### Tuning the mean nearest-neighbour distance of CoNi3Si8 (Pm-3m) by biaxial strain in the (110) plane

To pin down the biaxial strain in the (110) plane at which CoNi3Si8 (Pm-3m) had a mean nearest-neighbour distance of 2.319 Å, within 0.001 Å, a series of PBEsol runs was made in VASP. Only a fixed set of settings was available for the simulations: -0.8, 0, +0.8 and +1.6 %.

A first calculation at 0 % yielded 2.308 Å. The value so far was too low. Since stretching a crystal usually moves its atoms apart, the next run used +0.8 %, which gave 2.314 Å. Drawing a straight line through the two latest results suggested about +1.47 %. The nearest setting, +1.6 %, gave 2.319 Å. The value was within the tolerance of the target, which ended the search after three runs.

For reference, the runs appear below in the sequence in which they were performed.

```
strain (%)	mean nearest-neighbour distance (Å)
0	2.308
0.8	2.314
1.6	2.319
```